The question was which of 10 crystals of space group Imm2 that contain phosphorus has a minimum direct gap of 0.46 eV, within 0.04 eV. The minimum direct gap had to be calculated with PBEsol in SIESTA 5.4.2 for one candidate at a time.

From earlier calculations, the volume per atom of every candidate is already known. The values are as follows.

```
candidate   volume per atom (Å³)
AlGa2As2P                   22.3
Ga3SbP2                     23.1
Al2InAs2P                   23.9
GaIn2AsP2                   24.8
Al3Ga2AsP4                  21.1
Ga2InAs2P                   24.0
Al2GaAsP2                   21.4
B3SbP2                      13.6
Ga2BAs2P                    18.8
AlIn2SbP2                   26.9
```

In earlier results for crystals of space group Imm2 that contain phosphorus, the volumes per atom and minimum direct gaps mostly move in opposite directions, a larger volume per atom going with a smaller minimum direct gap. I used this when choosing among the candidates.

The first candidate was Al3Ga2AsP4, for which the minimum direct gap came out as 1.48 eV. As the value was too high, I moved to GaIn2AsP2, whose volume per atom of 24.8 Å³ is larger. It gave 0.49 eV. That result identifies the crystal I was looking for, and no further candidates were examined.